Question: what thickness of a film with (110) faces gives InN (zinc blende) a mean nearest-neighbour distance of 2.0435 Å, within 0.0040 Å? The runs below use PBEsol as implemented in Quantum ESPRESSO 7.5. Available settings: 3.5, 7.1, 10.6 and 14.1 Å. Calculations at other settings are not possible.

I start at 14.1 Å and obtain 2.1247 Å. My first run used the setting at one end of the range, and its result came out too high. That leaves only settings on one side, so I ran 7.1 Å next, which gives 2.0985 Å. The last step went the right way but not far enough, so I go on to 3.5 Å. It gives 2.0420 Å. The value is close enough to 2.0435 Å, so I end the search after three runs.